The search covers 15 crystals that contain sulfur and seeks a minimum direct gap of 2.38 eV, within 0.20 eV. Each step is one TASK calculation in VASP 6.6.1. Before these calculations, each structure was relaxed with HSE06. The table lists the known mean atomic mass of each candidate.

```
candidate     structure  mean atomic mass (u)
Al2CuAsS2         I-4m2                    43
CdHgS2           Pna2_1                    94
Mg6SeS5           P-62m                    32
MgGeS3              R-3                    39
GaCuS2             R-3m                    49
Cu2HgGeS4         I-42m                    66
K2S3             Cmc2_1                    35
Zn6SeS5           P-62m                    53
GaInCu2S4           I-4                    55
CdS         zinc blende                    72
CaAg2S2           P-3m1                    64
Ca6SeS5           P-62m                    40
Mg4Te3S              Cm                    64
In2Cu2TeS3           C2                    73
MgS            wurtzite                    28
```

For crystals that contain sulfur, a higher mean atomic mass has mostly gone with a smaller minimum direct gap in earlier results, and the choice follows this.

Starting with GaCuS2, the calculation gives 1.99 eV. The result is below the target. A lower mean atomic mass is needed, so Al2CuAsS2 (43 u) comes next and gives 2.06 eV. To raise the result, the next crystal has a lower mean atomic mass: MgGeS3, 39 u, giving 1.95 eV. Against the rule of thumb, the result for MgGeS3 lies further from the target. Mean atomic mass alone does not decide the outcome, and the search goes on. Since the value is too low, the next candidate has a lower mean atomic mass: K2S3, with 35 u. Result: 2.38 eV. This matches the target of 2.38 eV, so this crystal is the one sought. The search ends after four runs.